Which of 10 crystals of space group P321 has a minimum direct gap of 4.57 eV, within 0.20 eV? We calculate the minimum direct gap for one candidate at a time with r2SCAN in GPAW 26.7.0. Each candidate's mean atomic mass is already available. The table lists it.

| candidate | mean atomic mass (u) |
|---|---|
| CaCO3 | 20.0 |
| TiSiO4 | 23.3 |
| SiGeO4 | 27.5 |
| K3Sb2Cl9 | 48.6 |
| HfSiO4 | 45.1 |
| ZrSiO4 | 30.6 |
| SnCO4 | 32.5 |
| Si3SnC2 | 37.8 |
| HfGeO4 | 52.5 |
| SiCO4 | 17.3 |

For crystals of space group P321, earlier results link a higher mean atomic mass to a smaller minimum direct gap in most cases. The choice of candidates follows this rule. First we calculate Si3SnC2: the minimum direct gap is 1.59 eV. The result falls short of the target. We pick a crystal with a lower mean atomic mass, SiCO4 at 17.3 u, and obtain 6.64 eV. Drawing a straight line through the last two results gives a mean atomic mass of about 25.7 u for the target. Next, then, is SiGeO4 (27.5 u), with 4.69 eV. This crystal is the one that was looked for, and the search ends.